Using VASP with PBEsol, runs for Ga3InP4 (R3m) at different values of biaxial strain in the (0001) plane are made until the maximum zone-centre phonon frequency without LO shift comes within 1 cm⁻¹ of 385 cm⁻¹. We can run at -3, -1.5, 0, +1.5 and +3 %, with nothing in between.

Starting point 0 % yields 378 cm⁻¹. The value lies below the target. Since one run cannot tell which direction helps, a second is made at -3 %, with 392 cm⁻¹.

From the last two runs, a linear estimate gives roughly -1.5 %. The closest setting that can be run is -1.5 %, and it yields 384 cm⁻¹. Close enough to 385 cm⁻¹. Done after three runs.